The task: find, among 11 films with (10-10) faces, a crystal whose maximum atomic spin moment is 1.962 μB, within 0.100 μB. Each candidate gets its own PBEsol calculation in Quantum ESPRESSO. Earlier calculations give the density of states near the Fermi level of each candidate:

| candidate | crystal structure | film | DOS within 0.2 eV of the Fermi level (states/eV per atom) |
|---|---|---|---|
| Al6Co2NiRu3(10-10) | P-3m1 | 7.1 Å | 0.820 |
| NiPt(10-10) | R-3m | 3.9 Å | 1.797 |
| MnSb(10-10) | NiAs type | 13.8 Å | 0.644 |
| CoNi(10-10) | R-3m | 3.5 Å | 1.387 |
| MnPdGe(10-10) | P-62m | 16.2 Å | 0.420 |
| FeGe(10-10) | P6/mmm | 7.1 Å | 0.828 |
| MnNiTe2(10-10) | P-3m1 | 6.9 Å | 0.618 |
| Fe3TeSe2(10-10) | – | 10 Å, Te at the surface | 1.153 |
| CoCu(10-10) | P-3m1 | 8.6 Å | 0.680 |
| K2RhF6(10-10) | – | 10 Å, K at the surface | 0.816 |
| MnPdTe2(10-10) | P-3m1 | 14.3 Å | 0.514 |

For films with (10-10) faces, earlier results link a higher density of states near the Fermi level to a smaller maximum atomic spin moment in most cases. We let this steer the search.

Our first choice, MnNiTe2(10-10), yields 3.499 μB. We need a lower value, so we choose Fe3TeSe2(10-10), with a higher density of states near the Fermi level of 1.153 states/eV per atom. Its result is 2.052 μB. The result lies within the tolerance of the target, which makes this the crystal we seek.